We looked among 14 crystals of space group P3m1 for one whose mean nearest-neighbour distance came to 2.0951 Å, within 0.0300 Å, calculating one candidate after another with PBEsol in the unnamed plane-wave code.

Each candidate's mean atomic mass was already available and is listed below.

```
candidate   mean atomic mass (u)
Si5GeSn2                      56
AgIrRuMo                     124
LiCuHBr                       38
GeSnCO                        55
Sc4AlBN6                      25
GaInN2                        53
Si2SnCO8                      26
Mg2AsI                        63
MgCd2Se3                      81
B3SbAsP                       43
CoCu2Ru                       72
Mg4SiSn3N8                    37
MgCd3O4                       53
Al2GaN3                       28
```

This rule held for crystals of space group P3m1 in earlier results: those with a higher mean atomic mass mostly had a larger mean nearest-neighbour distance. It shaped the order of the search.

The search began with GaInN2, which gave 1.9935 Å. That was too low, so the next candidate had a higher mean atomic mass: Mg2AsI, with 63 u. It gave 2.6093 Å. A linear estimate from the last two results pointed to a mean atomic mass of roughly 55 u. The closest candidate left was GeSnCO (55 u), which gave 2.1059 Å. The match was close enough to 2.0951 Å, and the search among the crystals ended with this one.